The task is to find the pressure that brings the mean nearest-neighbour distance of ZnCd5SeS5 (P3m1) to 2.5344 Å, within 0.0010 Å, with PBE calculations in Quantum ESPRESSO. Calculations are available only at 0, 0.5, 1 and 1.5 GPa.

The first run, at 0 GPa, gives 2.5420 Å. The result is too high, and because pressure usually brings the atoms closer together, the search moves to 1 GPa, where the value is 2.5265 Å. Drawn through the last two runs, a straight line meets the target at about 0.49 GPa. The next run is at 0.5 GPa, the nearest setting, and gives 2.5339 Å. The search thus ends after three runs, the target of 2.5344 Å being met within the tolerance.